Which of the crystals that contain indium has the wanted minimum optical phonon frequency

The task is to find, among 9 crystals that contain indium, a crystal whose minimum optical phonon frequency is 84 cm⁻¹ within 3 cm⁻¹. Calculations with PET-OMat-S+D3(BJ) in UPET treat one candidate after another.

For each candidate, the bulk modulus is already known from previous calculations:

```
candidate	structure	bulk modulus (GPa)
Al5InP6	C222	83.4
YScIn2N4	R3m	172.2
Ga4In3As7	R3m	59.5
AlIn4Sb3As2	R3m	47.9
YScInN3	Imm2	172.6
InS	C2/m	37.2
ZnIn4CdSe8	C2	33.5
In8Se5S3	Cm	28.1
In2BN3	Cmc2_1	179.6
```

The choice of candidate follows a pattern seen earlier for crystals that contain indium. Where the bulk modulus is higher, the minimum optical phonon frequency is mostly higher as well. First comes AlIn4Sb3As2, whose minimum optical phonon frequency is 23 cm⁻¹. The result is below the target. We turn to YScIn2N4, whose bulk modulus is higher at 172.2 GPa, and obtain 88 cm⁻¹. The result is above the target. We turn to Al5InP6, whose bulk modulus is lower at 83.4 GPa, and obtain 84 cm⁻¹. This crystal is therefore the one sought, and the search ends after three runs.